# Finding the share of Na replaced by Li that gives a target band gap for NaYS2 (R-3m)

Calculations with PBEsol in VASP 6.6.1 were used to find the share of Na replaced by Li at which the band gap of NaYS2 (R-3m) is 2.07 eV, within 0.02 eV. There are no runs outside 0, 33.3, 66.7 and 100 %, so intermediate settings cannot be checked.

The initial calculation at 0 % gives 2.14 eV. Too high at the extreme setting means the remaining settings are all on one side. The next run uses 66.7 % and returns 1.94 eV. Fitting a line through the last two results puts the target near 23 %. I ran the nearest setting, 33.3 %: 2.08 eV. That is close enough to 2.07 eV to be within the tolerance, so no further runs are needed.